The task is to find, among 12 crystals that contain titanium, a crystal whose maximum zone-centre phonon frequency without LO shift is 247.0 cm⁻¹ within 20.0 cm⁻¹. We use PET-OMat-S in UPET 0.3.1 and calculate one candidate after the other. Earlier calculations give the mean nearest-neighbour distance of each candidate, listed in the table below.

| candidate | structure | mean nearest-neighbour distance (Å) |
|---|---|---|
| La2TiGaO6 | P4/mmm | 2.12 |
| TiNi4Mo | F-43m | 2.49 |
| TiSb | NiAs type | 2.82 |
| TiNbV2N4 | P3m1 | 2.01 |
| Ti3WSi8 | Cm | 2.49 |
| Ti2Al5Ag | P2 | 2.77 |
| TiCoNi2Si4 | Pm | 2.35 |
| Ti2CrB2 | P4/mbm | 2.13 |
| ZrTi3Nb2N6 | P3m1 | 2.17 |
| Zr3HfTi2N6 | Cm | 2.20 |
| HfTiSi4 | Amm2 | 2.54 |
| Ti2Cu2Ag | R3m | 2.72 |

We pick candidates with one trend in mind. In earlier results for crystals that contain titanium, a larger mean nearest-neighbour distance mostly came with a lower maximum zone-centre phonon frequency without LO shift. Our first run is for TiNi4Mo, which gives 408.4 cm⁻¹. Since we are above the target, we move to a larger mean nearest-neighbour distance and try Ti2Al5Ag, with a mean nearest-neighbour distance of 2.77 Å. This gives 307.9 cm⁻¹. The value is too high, so we choose TiSb, which has a larger mean nearest-neighbour distance of 2.82 Å. The calculation gives 236.9 cm⁻¹. That meets the target of 247.0 cm⁻¹ within the tolerance, so this is the crystal we wanted.